Using PBE in GPAW 26.7.0, the band gap is calculated for candidates from a set of 11 crystals that contain germanium, one after another, until one reaches 0.5 eV within 0.1 eV. Structural relaxation was done separately, with r2SCAN, before the properties were calculated.

The mean atomic mass of each candidate is already known and is listed in the table below.

| candidate | mean atomic mass (u) |
|---|---|
| Si3Ge (P3m1) | 39.22 |
| Si4GeSnPbC5 (Cm) | 47.58 |
| GeO2 (P4_12_12) | 34.88 |
| NbW2Si5Ge (Cm) | 74.85 |
| Si2GeSn (P31m) | 61.88 |
| GeO2 (C222_1) | 34.88 |
| Sc2SiGeO7 (Cm) | 27.51 |
| TaWSi3Ge (Cm) | 86.95 |
| Ti3NbSi2Ge2 (Pmm2) | 54.74 |
| Mg3Si2Ge2SnN8 (P1) | 31.57 |
| Si7Ge (I-42m) | 33.65 |

Earlier results for crystals that contain germanium indicate that the mean atomic mass and the band gap mostly move in opposite directions. Candidates with a higher mean atomic mass are therefore expected to have a smaller band gap.

Starting with NbW2Si5Ge, the search obtains a band gap of 0.0 eV. This is too low, so the next candidate should have a lower mean atomic mass: Si2GeSn, with 61.88 u. It gives 0.3 eV. A linear estimate from the last two results suggests a mean atomic mass of roughly 53.23 u. The closest remaining candidate is Ti3NbSi2Ge2 (54.74 u), which yields 0.0 eV. The calculation for Ti3NbSi2Ge2 does not follow the expected trend and takes the result further from the target. This indicates that more than the mean atomic mass is involved, and the search carries on. Because the last result is too low, the search moves to a crystal with a lower mean atomic mass, namely Si4GeSnPbC5 (47.58 u). The result is 0.0 eV. Since the result is below the target, a crystal with a lower mean atomic mass is chosen next. This is Si3Ge, whose mean atomic mass is 39.22 u, and its result is 0.5 eV. Since this result is within the tolerance of the target value, the search among the candidates is complete.